Among 11 crystals that contain titanium, a crystal is sought with a heat capacity at 300 K of 21.7 J/(K·mol of atoms), within a tolerance of 0.2 J/(K·mol of atoms). The heat capacity at 300 K of each candidate is calculated in turn with PET-OMAD-S, using UPET.

The table below lists the volume per atom of each candidate, taken from earlier calculations.

| candidate | volume per atom (Å³) |
|---|---|
| LuTiH4 (P4/mmm) | 8.4 |
| TiO (NiAs type) | 9.3 |
| TiAlCu (P3m1) | 14.3 |
| TiAl4 (I4/mmm) | 16.1 |
| Ti2AlRu (P4/mmm) | 14.9 |
| TiAg (P4/nmm) | 16.5 |
| BaTiO3 (R3m) | 12.8 |
| TiTa2C3 (Immm) | 10.6 |
| TiNiSb (half-Heusler) | 16.9 |
| TiTaC2 (P4/mmm) | 10.4 |
| TiNiSi (Pnma) | 12.8 |

The choice is guided by a trend in earlier results for crystals that contain titanium: those with a larger volume per atom mostly show a higher heat capacity at 300 K.

The first candidate is TiO, for which the heat capacity at 300 K comes out as 19.9 J/(K·mol of atoms). Since the value falls short of the target, the next candidate should have a larger volume per atom. The choice falls on TiTaC2 (10.4 Å³), which gives 18.0 J/(K·mol of atoms). The outcome for TiTaC2 runs against the guiding tendency and takes the value further from the target. The volume per atom is therefore an imperfect guide, and the search goes on. To raise the result, the search moves to a larger volume per atom, selecting TiNiSi (12.8 Å³). The value obtained is 21.8 J/(K·mol of atoms). Accordingly, this is the crystal that was looked for, and no further candidates need be examined.